## How the in-plane stress of LiZnC12 (P6/mmm) depends on biaxial strain in the (11-20) plane

I ran PBE in the unnamed plane-wave code to find the biaxial strain in the (11-20) plane at which LiZnC12 (P6/mmm) reaches an in-plane stress of -5.203 GPa. The tolerance was 0.500 GPa. The runs are limited to -1.6, -0.8, +0.8 and +1.6 %.

The first run, at -0.8 %, gives -2.375 GPa. The current value is too high. The relevant fact here is that more stretching needs more tensile stress. Following it, the next setting is -1.6 %. That run gives -4.923 GPa. That is close enough to the target of -5.203 GPa, and I stopped there.